Tuning the mean nearest-neighbour distance of LiNbO3 (R-3c) by biaxial strain in the (0001) plane

At which biaxial strain in the (0001) plane does the mean nearest-neighbour distance of LiNbO3 (R-3c) come to 1.9758 Å, within 0.0060 Å? We answer this with calculations using LDA in VASP. We restrict the calculations to the settings -3, -1.5, 0, +1.5 and +3 %, since the setup admits no others.

We start at 0 % and obtain 1.9362 Å. The current value is too low. Since stretching a crystal usually moves its atoms apart, the search moves to +3 %, which gives 1.9902 Å. From a linear estimate through the last two points, the target lies at about +2.2 %. At the nearest setting, +1.5 %, we find 1.9751 Å. With this result inside the tolerance around the target of 1.9758 Å, the search concludes after three runs.